The goal is a mean nearest-neighbour distance of 2.005 Å, to within 0.030 Å, among 13 crystals that contain zirconium. Candidates are calculated one after another with PBE in GPAW 26.7.0.

The candidates and their known mean atomic mass:

| candidate | mean atomic mass (u) |
|---|---|
| ZrPt3Si2Ge2 (Pm) | 109.74 |
| ZrTiW2Si4 (Pmm2) | 77.39 |
| Zr2HfN3 (P2/m) | 67.16 |
| ZrHfAs2P2 (Pm) | 80.25 |
| ZrSi (Cmcm) | 59.65 |
| Zr2V3Zn (R-3m) | 66.78 |
| ZrSi7C8 (P3m1) | 23.99 |
| Sr2ZrPbO6 (C2/m) | 56.97 |
| ZrHfVO6 (P3m1) | 46.29 |
| ZrTiO4 (P-4m2) | 33.85 |
| ZrVMo2Si4 (Pmm2) | 55.80 |
| MgZrO3 (I4/mcm) | 32.71 |
| ZrSi3Ge4 (Cm) | 58.25 |

Guide for the choice: in earlier results for crystals that contain zirconium, the mean nearest-neighbour distance was mostly larger where the mean atomic mass was higher. ZrHfVO6 comes first and gives 2.119 Å. Above the target. Next is ZrTiO4, whose mean atomic mass is lower at 33.85 u, with a result of 1.987 Å. This is the crystal that was looked for. Total: two runs.